## Which of the films that contain chlorine has the ionisation energy we want

Out of 12 films that contain chlorine, we look for one with an ionisation energy of 7.23 eV, within 0.10 eV, and compute the ionisation energy one candidate at a time with HSE06 in VASP. We don't relax the structures in these runs. That step uses PBE, a different method, and happens first. We know the band gap of every candidate from earlier calculations. The table shows them.

| candidate | crystal structure | film | band gap (eV) |
|---|---|---|---|
| Li4BrCl3(11-20) | R-3m | 9.3 Å | 5.69 |
| Sr3H4Cl2(111) | – | 10 Å, Cl at the surface | 3.08 |
| K2HCl(11-20) | R-3m | 8.6 Å | 3.77 |
| NaAgBrCl(11-20) | R3m | 8.3 Å | 3.77 |
| CsRbICl(11-20) | R3m | 7.7 Å | 4.27 |
| LaCl3(10-10) | P6_3/m | 13.2 Å | 5.74 |
| CsCl(001) | rock salt | 3.5 Å | 5.45 |
| Li2ICl(11-20) | R-3m | 4.0 Å | 5.36 |
| CuCl(11-20) | wurtzite | 7.7 Å | 3.12 |
| Na2ClF(110) | P4/mmm | 13.3 Å | 6.67 |
| KCdCl3(010) | Pnma | 4.1 Å | 5.63 |
| K4NaCl5(100) | C2/m | 12.8 Å | 4.72 |

Earlier results for films that contain chlorine show that those with a larger band gap mostly have a higher ionisation energy. We use that to pick which candidate to try.

1. We try K2HCl(11-20) first and find 4.73 eV.
2. That lands too low. We choose Na2ClF(110), which has a larger band gap of 6.67 eV, and get 8.06 eV.
3. If we draw a straight line through the last two points, the target sits near a band gap of 5.95 eV. The closest remaining candidate is LaCl3(10-10), at 5.74 eV, and it gives 8.58 eV.
4. Here LaCl3(10-10) pulls us away from the target, contrary to what band gap suggests. So band gap is not all that matters, and we continue. Since we're above the target, we try CsRbICl(11-20), with its smaller band gap of 4.27 eV. It gives 5.76 eV.
5. Since we're below the target, we try Li4BrCl3(11-20), with its larger band gap of 5.69 eV. It gives 7.20 eV.

This crystal fits 7.23 eV, and the search ends here after five runs.